The question is which strain along [010] under uniaxial stress gives Al5GaSb3P3 (Cm) a transverse strain of 0.28 %, within a tolerance of 0.05 %. Each step is a calculation with LDA, carried out in VASP. Runs are available at -2, -1, +1 and +2 % and at no other settings.

To begin with, a run at −2 % gives 0.52 %.

It is known that a crystal that is stretched in one direction usually shrinks across it. Since the value found so far is too high, the search shifts accordingly to −1 %, where the result is 0.28 %.

This is within the tolerance of the target value, so no further runs are needed.